Here we search for the biaxial strain in the (001) plane that brings the volume per atom of Si2Sn (I-4m2) to 24.178 Å³ within 0.030 Å³, using PET-OMAD-S in UPET 0.3.1. Only -2.25, -1.5, -0.75 and 0 % can be chosen as settings for a run.

The starting run at 0 % comes out at 24.374 Å³. The current value is too high, and since stretching a crystal usually gives it more volume, we choose -1.5 % for the next run. It yields 24.009 Å³. A straight line through the last two runs reaches the target at about -0.81 %. The nearest setting available is -0.75 %, and it gives 24.192 Å³. This matches the target of 24.178 Å³ within the tolerance, so the search stops after three runs.